# Finding the pressure that gives SiC (P6_3mc) a chosen maximum zone-centre phonon frequency without LO shift

The task is to find the pressure at which the maximum zone-centre phonon frequency without LO shift of SiC (P6_3mc) reaches 915.98 cm⁻¹, within 2.00 cm⁻¹. We answer this with PBEsol calculations in VASP. Calculations are available only at the following settings: 0, 2.5, 5, 7.5 and 10 GPa.

At 7.5 GPa, the first calculation gives 937.16 cm⁻¹. The value is too high. With only one run we cannot tell the direction, so we try 10 GPa next and get 947.08 cm⁻¹.

The linear estimate from the last two runs is about 2.2 GPa, so the next run is at 2.5 GPa, the nearest available setting. It gives 916.44 cm⁻¹. This meets the target within the tolerance, and the search is complete after three runs.